Aim: among 11 crystals that contain niobium, find one with a formation energy of −0.5046 eV/atom (tolerance 0.1000 eV/atom). Each candidate is calculated in turn with LDA, using SIESTA 5.4.2.

Volume per atom for each candidate, from earlier calculations:

\begin{tabular}{lrr}
\hline
candidate & structure & volume per atom (Å³) \\
\hline
TiTaNbN3 & C2/m & 10.0 \\
TaNbMo2As8 & P1 & 17.1 \\
NbWMo2Se8 & Pmm2 & 19.9 \\
NaNbO3 & R3c & 11.6 \\
NbReTeS3 & P3m1 & 18.6 \\
TaNbCN & R3m & 10.7 \\
KNaTaNbO6 & Pmmm & 12.2 \\
NbMoN & P3m1 & 12.6 \\
NbWI2N2 & Cm & 17.8 \\
NaNb2AgO6 & R3 & 11.6 \\
TiNbAl4 & Amm2 & 15.3 \\
\hline
\end{tabular}

For crystals that contain niobium, a larger volume per atom has mostly gone with a higher formation energy in earlier results. This guides the choice here.

The first crystal calculated is NaNb2AgO6, giving −2.6309 eV/atom. The value is too low, so the next pick has a larger volume per atom. NbWI2N2, with 17.8 Å³, gives −0.4703 eV/atom. This is the crystal sought (target −0.5046 eV/atom). Search stopped after two runs.